Among 10 crystals that contain magnesium, one with a band gap of 1.178 eV, within 0.100 eV, was sought. The band gap was calculated for one candidate at a time with SIESTA at the PBEsol level. All structures had been relaxed previously, using PBE.

The mean atomic mass was available for every candidate in advance and is tabulated below.

```
candidate           mean atomic mass (u)
MgZr4AlC2 (P-6m2)                   55.0
MgO (rock salt)                     20.2
MgZnGe2O6 (R3)                      33.1
K2MgZrO4 (F-43m)                    32.2
SrMgSO (R3m)                        40.0
MgCdSe2 (P6_3mc)                    73.7
MgCdSn2PbS5 (Amm2)                  74.2
K2MgSiO4 (F-43m)                    24.3
Mg2Sn2As3 (R3m)                     73.0
Mg2ZnCdO4 (Cm)                      36.3
```

Among crystals that contain magnesium, a higher mean atomic mass has mostly been found together with a smaller band gap in earlier results. The choice of the next candidate is guided by this.

The first candidate was MgO, for which a band gap of 4.343 eV was obtained. Since the last result was too high, a candidate with a higher mean atomic mass was taken. For Mg2Sn2As3 (73.0 u), 0.000 eV was obtained. A linear estimate from the last two results placed the target at a mean atomic mass of about 58.7 u. The nearest candidate left was MgZr4AlC2 (55.0 u), which gave 0.000 eV. The value falls short of the target. Accordingly, Mg2ZnCdO4, whose mean atomic mass is lower at 36.3 u, was calculated next and yielded 1.117 eV. This crystal is therefore the one that was sought, and the search is ended.